For TaNb3C3 (R3m), I'm looking for the biaxial strain in the (0001) plane that gives a volume per atom of 12.560 Å³ ± 0.010 Å³, using MACE-MPA-0 in MACE. The settings we could run are 0, +0.5, +1 and +1.5 %. Nothing in between was computed.

First run at 0 %: 12.528 Å³. The value so far is too low. Since stretching a crystal usually gives it more volume, the next run goes to +0.5 %, which gives 12.597 Å³. The target of 12.560 Å³ lies between the results for 0 % and +0.5 %, which are neighbouring settings, but neither result is within the tolerance. The closest is 0 %, with 12.528 Å³. A straight line between the two results reaches the target at about +0.23 %.